Using MACE with MACE-MPA-0, I looked for the shear strain between [0001] and [11-20] at which the mean nearest-neighbour distance of MoN (NiAs type) came to 2.148 Å, allowing a deviation of 0.002 Å. I was limited to runs at 0, +1.5, +3 and +4.5 %, so no intermediate settings were tried.

My first run was at 0 %. It gave 2.174 Å. The result from the first run, made at an end setting, was too high. Because no setting existed past that end, the search could only continue in one direction, and +3 % gave 2.147 Å. The result was within the tolerance, which ended the search after two runs.